For PdSe (NiAs type), we vary the share of Se replaced by Te until the density matches 8.30 g/cm³ within 0.03 g/cm³. All runs use PET-OMat-S in UPET. The available settings are limited to 0, 16.7, 50, 83.3 and 100 %.

Our starting point is 50 %, with a result of 8.51 g/cm³. The value exceeds the target. To find the direction, we run a second calculation at 16.7 %, which gives 8.32 g/cm³. This lies within the tolerance of the target, and the search ends here.